**Finding the pressure that gives MoSeS (P-6m2) a set minimum optical phonon frequency**

GPAW 26.7.0 calculations with PBE+D3(BJ) guide the search. The target is a minimum optical phonon frequency of 40.5 cm⁻¹ for MoSeS (P-6m2), within 0.5 cm⁻¹. We vary the pressure. Only a fixed set of settings is available: 0, 1, 2 and 3 GPa.

At 0 GPa the calculation gives 34.0 cm⁻¹.

With the first run placed at the extreme end of the range and its result too low, the search could only move in one direction. 2 GPa was therefore tried next, giving 40.8 cm⁻¹.

This lies within the tolerance of the target, so the search ends.

To hit 40.5 cm⁻¹ exactly, the setting would be about 1.91 GPa, by interpolation between the runs.